# Share of S replaced by Te and the lattice parameter b of In2SeS (R3m)

The question here is at which share of S replaced by Te the lattice parameter b of In2SeS (R3m) comes within 0.010 Å of 4.103 Å. I answered it with PBE+D3(BJ) calculations in the unnamed plane-wave code. The answer has to come from runs at 0, 33.3, 66.7 and 100 %, as I cannot run at any other setting.

I started at 33.3 %, which gives 4.027 Å.

The value is too low. With a single run the direction is not yet clear, so I tried 0 % next, which gives 3.959 Å.

Drawing a straight line through the last two points puts the target at about 71 %. At 66.7 %, the closest available setting, the result is 4.104 Å.

With this result the search is finished, after three runs in total.